Which pressure yields a volume per atom of 10.75 Å³ (within 0.01 Å³) for Ta5CN4 (R-3m)? We answer with SevenNet-l3i5 calculations in SevenNet. Runs are possible at 0, 1.5, 3 and 4.5 GPa, and at no other setting.

The search begins at 0 GPa, which gives 10.88 Å³. We know that pressure lowers the volume per atom. With the current value too high, this points to 3 GPa, which yields 10.80 Å³. The last two runs, joined by a straight line, reach the target near 4.9 GPa. The run at 4.5 GPa, the nearest setting, returns 10.75 Å³. That is close enough to the target 10.75 Å³, and the search ends. It takes three runs in total.